Which of 14 crystals of three elements has a volume per atom of 9.4 Å³, within 0.7 Å³? We calculate the volume per atom of one candidate at a time with PBE+D3(BJ) in VASP.

The following table gives the known mean atomic mass of each candidate.

```
candidate,mean atomic mass (u)
InSbTe3 (C2/m),123.9
Mg3H4Se5 (P-3m1),39.3
Ta2Se3S (R3m),105.1
Sc2Te2Se (R3m),84.8
MgSiN2 (Pna2_1),20.1
GaSbI (P-3m1),106.1
VPt2Se6 (P-3m1),101.7
Sc3B5N8 (Imm2),18.8
AsIF4 (P4/nmm),46.3
NbSnTe4 (P3m1),120.3
NbPtS4 (P-3m1),69.4
Nb2Se3S (P-6m2),75.8
NbFeSe4 (Cm),77.4
NbTeSe (R3m),99.8
```

Among crystals of three elements, a higher mean atomic mass mostly goes with a larger volume per atom, according to earlier results. The search uses this to pick its next candidate.

The first candidate is MgSiN2, and its volume per atom comes out at 10.6 Å³.

Too high. We turn to Sc3B5N8, whose mean atomic mass is lower at 18.8 u, and obtain 9.5 Å³.

The result meets the target of 9.4 Å³, so this crystal is the answer.